This example searches among 13 crystals that contain nitrogen. The goal is an effective hole mass of 0.726 mₑ, within 0.020 mₑ. Each run calculates one candidate with PBEsol in Quantum ESPRESSO. Each candidate's band gap is known from earlier calculations and is shown in the table.

<table>
<tr><th>candidate</th><th>structure</th><th>band gap (eV)</th></tr>
<tr><td>ScAlN2</td><td>Pca2_1</td><td>1.268</td></tr>
<tr><td>Ca3SbN</td><td>Pm-3m</td><td>0.332</td></tr>
<tr><td>Al2GaB3N6</td><td>P31m</td><td>3.837</td></tr>
<tr><td>AlGa5N6</td><td>R3</td><td>2.255</td></tr>
<tr><td>Sc3Ga2InN6</td><td>P2/m</td><td>1.180</td></tr>
<tr><td>SrSiN2</td><td>Cmce</td><td>2.583</td></tr>
<tr><td>GaAlN2</td><td>P-6m2</td><td>1.886</td></tr>
<tr><td>ScAl3Ga4N8</td><td>Pm</td><td>2.717</td></tr>
<tr><td>MgMoN2</td><td>P6_3/mmc</td><td>0.728</td></tr>
<tr><td>YSc2Al3N6</td><td>P2/m</td><td>0.670</td></tr>
<tr><td>AlB5N6</td><td>R3</td><td>5.042</td></tr>
<tr><td>SiC3N4</td><td>Pm</td><td>1.303</td></tr>
<tr><td>YSc4In3N8</td><td>Pm</td><td>1.148</td></tr>
</table>

For crystals that contain nitrogen, earlier results link the two properties: a larger band gap mostly comes with a larger effective hole mass. This tells us which candidate to try.

The search begins with YSc4In3N8, which gives 0.586 mₑ. This is too low. So we pick a crystal with a larger band gap: GaAlN2, with 1.886 eV. It gives 0.450 mₑ. The value for GaAlN2 went away from the target. The band gap is clearly not the only factor. The search continues. We are too low. A crystal with a larger band gap should help. Al2GaB3N6 has 3.837 eV and gives 0.834 mₑ. This is too high. So we pick a crystal with a smaller band gap: ScAl3Ga4N8, with 2.717 eV. It gives 0.736 mₑ. This is the crystal sought. We found it after four runs.